Which strain along [100] under uniaxial stress puts the volume per atom of Mg2SiO4 (Pnma) where we want it

We want the strain along [100] under uniaxial stress at which Mg2SiO4 (Pnma) has a volume per atom of 10.37 Å³, give or take 0.01 Å³. The runs below use PET-MAD-S 1.6 in UPET. The choice is limited to -0.75, 0, +0.75 and +1.5 %, so any answer has to be one of those.

Starting at 0 %, the run gives 10.33 Å³.

The value so far is too low. Since stretching a crystal usually gives it more volume, the next setting to try is +0.75 %, and that gives 10.37 Å³. That meets the target within the tolerance, and the search ends here.